Among 8 crystals that contain lithium, we search for one with a band gap of 1.500 eV, within 0.200 eV, calculating each candidate in turn with PBEsol in VASP.

The table below shows the formation energy of every candidate, taken from earlier calculations.

```
candidate        structure  formation energy (eV/atom)
LiNdSO              P4/nmm                     -2.4079
Li2MgPbAsPO8            P3                     -2.1136
LiSiGe                 R3m                     -0.0687
LiMgAlF6              P312                     -3.4528
NaLi3Cu4O4            Imm2                     -1.1239
LiTlGe        half-Heusler                     -0.1020
Li2BC2              I4/mmm                      0.7768
Na3LiCl4             Pm-3m                     -1.8218
```

Among crystals that contain lithium, a higher formation energy mostly goes with a smaller band gap, according to earlier results. The search uses this to pick its next candidate. The search starts with LiTlGe. Its band gap is 0.000 eV. To raise the value, we try NaLi3Cu4O4, with a formation energy of -1.1239 eV/atom, which is lower. It returns 1.425 eV. With that, the search finds its crystal and ends.